We look for a crystal with a defect formation energy of 2.86 eV, give or take 0.10 eV, among 9 carbon interstitials in crystals that contain nitrogen. Each candidate is calculated in turn with PBE in the unnamed plane-wave code.

For each candidate, the maximum shift of a host atom from earlier calculations is listed here.

| candidate | crystal structure | defect | max. shift of a host atom (Å) |
|---|---|---|---|
| Nb3CN2 | Amm2 | C interstitial, cell of 31 atoms | 0.179 |
| TaWMoN3 | R3 | C interstitial, cell of 25 atoms | 0.670 |
| TaMoN2 | P-3m1 | C interstitial, cell of 33 atoms | 0.611 |
| Zr8CN7 | C2/m | C interstitial, cell of 33 atoms | 0.629 |
| ZrHfCN | Pmn2_1 | C interstitial, cell of 33 atoms | 0.349 |
| ZrHf3N4 | Imm2 | C interstitial, cell of 41 atoms | 1.505 |
| Nb5C2N3 | Cm | C interstitial, cell of 31 atoms | 0.152 |
| Nb2CN | Imm2 | C interstitial, cell of 33 atoms | 0.156 |
| Ti3WCN | Imm2 | C interstitial, cell of 31 atoms | 0.090 |

For carbon interstitials in crystals that contain nitrogen, earlier calculations show that the defect formation energy is mostly higher where the maximum shift of a host atom is larger. We made use of this trend when choosing candidates.

The first candidate is the C interstitial in ZrHfCN, and its defect formation energy comes out as 2.98 eV.

To bring the value down, we take the C interstitial in Nb3CN2, which has a smaller maximum shift of a host atom (0.179 Å). This gives 2.86 eV.

The search stops at the C interstitial in Nb3CN2, whose result of 2.86 eV meets the target. It took two runs in all.